# The strain along [001] under uniaxial stress at which Fe3Ni (Cu3Au type) attains a prescribed uniaxial stress

At which strain along [001] under uniaxial stress does the uniaxial stress of Fe3Ni (Cu3Au type) come to −1.377 GPa, within a tolerance of 0.100 GPa? Calculations with PBEsol, carried out in VASP, are used to answer this. Runs were possible at -1, -0.5, +0.5 and +1 % only, and the discussion below is confined to these settings.

At +0.5 %, the initial calculation yields a value of 0.691 GPa.

At −1 %, the calculation gives −1.332 GPa. This setting was selected because the preceding value was too high and because more stretching needs more tensile stress. The deviation from the target is within the tolerance. The search is accordingly complete after two runs.